Tuning the volume per atom of SrLaCuO4 (Cmmm) by biaxial strain in the (001) plane

For SrLaCuO4 (Cmmm), the biaxial strain in the (001) plane is adjusted until the calculated volume per atom lies within 0.010 Å³ of 12.798 Å³. All runs use PET-OMAD-S in UPET. Runs can be performed at -2.4, -1.6, -0.8 and 0 %, and at no other setting.

A first calculation at 0 % returns 13.070 Å³. The setting -0.8 % is chosen next, since the value so far is too high and stretching a crystal usually gives it more volume. The calculation at -0.8 % gives 12.974 Å³. A straight line through the two most recent runs puts the target at roughly -2.27 %. The next run uses -2.4 %, the closest possible setting, and yields 12.799 Å³. The deviation from 12.798 Å³ is within the tolerance. The search is complete after three runs.